The question addressed here is at which share of Zr replaced by Sn the density of Zr3GeO8 (I-42m) equals 5.84 g/cm³ to within 0.05 g/cm³. Calculations with PBE in the unnamed code are used to answer it. The available runs are restricted to the settings 0, 33.3, 66.7 and 100 %.

The search starts at 100 %, where the result is 6.81 g/cm³. Because the initial run was made at the extreme setting and its value was too high, the search could continue in one direction only. At 33.3 % the value is 6.17 g/cm³. Since the last step did not go far enough, the setting is advanced to 0 %, which yields 5.84 g/cm³. The value is within the tolerance of the target, so the search stops here, after three runs in total.